The question is at which biaxial strain in the (001) plane the in-plane stress of CoIr2Ru (C2/m) reaches 5.5 GPa, within 1.0 GPa. We answer it with MACE-MPA-0 calculations in MACE. Any run has to use one of -1.6, -0.8, +0.8 and +1.6 %. Settings in between are not available.

Starting from -1.6 %, we obtain -10.6 GPa. So far the result is too low. The physics helps here: more stretching needs more tensile stress. Following that, we run -0.8 % and obtain -5.1 GPa. A linear estimate through the last two runs points to about +0.74 %. We run the nearest setting, +0.8 %, and obtain 4.8 GPa. That lands within the tolerance around the target 5.5 GPa, and we stop.